# Matching a wanted net spin moment per atom with one of the films that contain iron

To find which of 14 films that contain iron has a net spin moment per atom of 1.58 μB, within 0.07 μB, we run revPBE calculations in SIESTA on one candidate at a time. All structures had first been relaxed with a separate method, PBE. Earlier calculations give the density of states near the Fermi level of each candidate:

```
candidate       crystal structure                     film  DOS within 0.2 eV of the Fermi level (states/eV per atom)
Fe3Sb4P2(010)                   –   10 Å, P at the surface                                                      0.623
Fe7Co2C3(100)                   –   8 Å, Co at the surface                                                      0.866
FeSb2(010)                      –  10 Å, Sb at the surface                                                      0.760
Fe3Sb4As2(010)                  –  10 Å, As at the surface                                                      0.747
Mn3FeB4(001)                    –   8 Å, Fe at the surface                                                      0.620
FeCo(010)                    Cmme                    4.0 Å                                                      0.908
FeNi3(111)                      –  10 Å, Ni at the surface                                                      0.815
CrFeCoSi(110)               F-43m                    4.0 Å                                                      1.029
Fe5Ni9Pt6(111)                  –  10 Å, Pt at the surface                                                      0.741
Fe3C(100)                       –   8 Å, Fe at the surface                                                      0.861
Fe3Sn2Sb4(010)                  –  10 Å, Sn at the surface                                                      0.851
Fe4Ni(001)                 I4/mmm                   14.2 Å                                                      0.964
Fe7Os2C3(100)                   –   8 Å, Os at the surface                                                      0.944
Fe2CoNi(110)               P4/mmm                    4.1 Å                                                      0.690
```

Earlier results for films that contain iron show that those with a higher density of states near the Fermi level mostly have a larger net spin moment per atom. We use this to guide the choice. Starting with Mn3FeB4(001), we get a net spin moment per atom of 0.93 μB. This lies below the target. A crystal with a higher density of states near the Fermi level comes next, namely Fe5Ni9Pt6(111) (0.741 states/eV per atom), and the result is 1.14 μB. From the last two results, a linear estimate gives a density of states near the Fermi level of about 0.995 states/eV per atom. We take Fe4Ni(001), the nearest remaining crystal at 0.964 states/eV per atom, and get 2.33 μB. Fitting a straight line to the last two points suggests a density of states near the Fermi level of about 0.823 states/eV per atom. The candidate closest to that is FeNi3(111) (0.815 states/eV per atom): 1.24 μB. A linear estimate from the last two results points to a density of states near the Fermi level near 0.861 states/eV per atom. The closest remaining candidate is Fe3C(100), at 0.861 states/eV per atom, which gives 1.65 μB. That matches 1.58 μB closely enough, and we have found our crystal.